## Which of the crystals of space group R3m that contain arsenic has the wanted elastic constant C11?

The goal is an elastic constant C11 of 230 GPa, within 7 GPa. The candidates are 14 crystals of space group R3m that contain arsenic. We calculate them one after the other with PET-MAD-S 1.6, using UPET.

We already know the volume per atom of every candidate from earlier calculations:

\begin{tabular}{lr}
\hline
candidate & volume per atom (Å³) \\
\hline
ZnSnSbAs & 28.25 \\
BaHfBiAs & 30.03 \\
Cd2AsCl & 29.27 \\
BaAsH & 26.00 \\
Al5AsP4 & 20.98 \\
GaIn6As7 & 27.63 \\
SnPbBiAs & 37.15 \\
B4As2PN & 11.27 \\
GaInBiAs & 30.16 \\
Al2Ga3Sb3As2 & 26.41 \\
GaB6Sb2As5 & 16.16 \\
In5AsN4 & 17.61 \\
GaSbAsP & 28.18 \\
In5As3P2 & 27.31 \\
\hline
\end{tabular}

For crystals of space group R3m that contain arsenic, earlier results show that a larger volume per atom mostly goes with a lower elastic constant C11. We use this to pick the next candidate.

The first candidate is SnPbBiAs. The calculation gives 36 GPa. This falls short. We try GaB6Sb2As5, with a smaller volume per atom of 16.16 Å³. It gives 232 GPa. This matches the target of 230 GPa. The search ends here.